For 11 crystals that contain sulfur, the task is to find one whose effective hole mass equals 2.61 mₑ within 0.04 mₑ, by calculating the effective hole mass of single candidates in the unnamed code with r2SCAN. For each candidate, the band gap has been obtained in earlier calculations. These values are listed here.

| candidate | structure | band gap (eV) |
|---|---|---|
| MgCdSeS | Pmm2 | 2.2 |
| CuInS2 | P-4m2 | 0.3 |
| Hf3SnS8 | P2 | 0.5 |
| Cs4Au6S5 | P31m | 2.6 |
| MgZn5Te3S3 | P31m | 0.7 |
| ZrSO | P4/nmm | 1.2 |
| Cd5Te2Se2S | R3m | 0.5 |
| ZnCdSiS4 | Imma | 1.0 |
| Al2Au2SeS3 | C2 | 2.2 |
| Ag3SbS3 | R3c | 1.1 |
| ZrHf2SnS8 | I-42m | 1.3 |

For crystals that contain sulfur, earlier results indicate that the effective hole mass is mostly larger where the band gap is larger. The candidates are chosen on this basis. Starting with Al2Au2SeS3, a value of 0.72 mₑ was obtained. As the last result is too low, Cs4Au6S5, with a larger band gap (2.6 eV), was calculated next and gave 2.63 mₑ. This crystal reproduces 2.61 mₑ within the tolerance and is therefore the one that was looked for.